# Target surface energy: a search among films that contain nitrogen

This memo tracks a search through 12 films that contain nitrogen for a surface energy of 3.06 J/m², within 0.07 J/m². Each candidate is run separately with SevenNet-l3i5+D3(BJ) in SevenNet 0.13.0. Here is the mean nearest-neighbour distance of each candidate, taken from earlier calculations:

\begin{tabular}{lrrr}
\hline
candidate & crystal structure & film & mean nearest-neighbour distance (Å) \\
\hline
Os2P2NCl(010) & Pc & 5.6 Å & 2.04 \\
AlN(110) & zinc blende & 12.4 Å & 1.86 \\
AlCuNCl(11-20) & P3m1 & 6.5 Å & 1.95 \\
ZnGeN2(11-20) & R3m & 8.1 Å & 1.86 \\
Hf2N2O(101) & I4/mmm & 11.2 Å & 2.01 \\
Ge3N4(0001) & P6\_3/m & 7.7 Å & 1.81 \\
Al5GaN6(10-10) & P31m & 4.7 Å & 1.84 \\
ScAl3N4(010) & Cm & 6.5 Å & 1.86 \\
InN(10-10) & wurtzite & 12.3 Å & 2.13 \\
ZnSiN2(11-20) & R3m & 7.6 Å & 1.77 \\
Si3N4(0001) & P6\_3/m & 7.3 Å & 1.68 \\
GdY2N3(11-20) & P-3m1 & 3.4 Å & 2.17 \\
\hline
\end{tabular}

For films that contain nitrogen, earlier results point to a trend: as the mean nearest-neighbour distance goes up, the surface energy mostly goes down. So a larger mean nearest-neighbour distance suggests a lower surface energy, and we pick accordingly. For the first candidate, GdY2N3(11-20), the surface energy is 1.63 J/m². Below target, so on to AlCuNCl(11-20), where the mean nearest-neighbour distance is smaller (1.95 Å). It gives 1.10 J/m². That went the wrong way. AlCuNCl(11-20) does not follow the rule of thumb, which tells us mean nearest-neighbour distance is not all that counts. On with the search. We fell short, so the next pick has a smaller mean nearest-neighbour distance. That is Si3N4(0001), with 1.68 Å, giving 3.11 J/m². That matches the target of 3.06 J/m², and the search ends with this crystal.